This entry follows a search through 12 crystals that contain molybdenum for a minimum direct gap of 0.760 eV, within 0.070 eV. Each candidate is calculated in turn with vdW-DF-cx, using SIESTA 5.4.2. These calculations start from structures that were relaxed with rev-vdW-DF2 beforehand. The table below gives the known mean atomic mass of each candidate.

| candidate | mean atomic mass (u) |
|---|---|
| WMoTe4 (Cm) | 132 |
| WMoTe3S (Pmc2_1) | 116 |
| MoS2 (P6_3/mmc) | 53 |
| MoO3 (P2_1/m) | 36 |
| MoTeSe (P6_3mc) | 101 |
| WMo3Te6Se2 (Cm) | 116 |
| WMoS4 (P-6m2) | 68 |
| MoSe2 (P6_3/mmc) | 85 |
| MoO3 (Pnma) | 36 |
| WMoTe2Se2 (P3m1) | 115 |
| MoTe2 (P6_3/mmc) | 117 |
| WMoTe3Se (P3m1) | 124 |

For crystals that contain molybdenum, earlier results point to a rule: a higher mean atomic mass usually means a smaller minimum direct gap. That guides the choice of candidates. First up is MoO3 (P2_1/m). Its minimum direct gap comes out at 2.552 eV. The result is above the target, so the next candidate should have a higher mean atomic mass. WMoTe3Se, with 124 u, comes out at 0.670 eV. Going by a linear estimate through the last two results, the target needs a mean atomic mass of about 120 u. Next is MoTe2, closest at 117 u, which gives 0.995 eV. This search comes up empty. The results from three runs and the selection rule put the wanted mean atomic mass between 117 u and 124 u, and no remaining candidate has a value in that span. For reference, the closest was WMoTe3Se at 0.670 eV.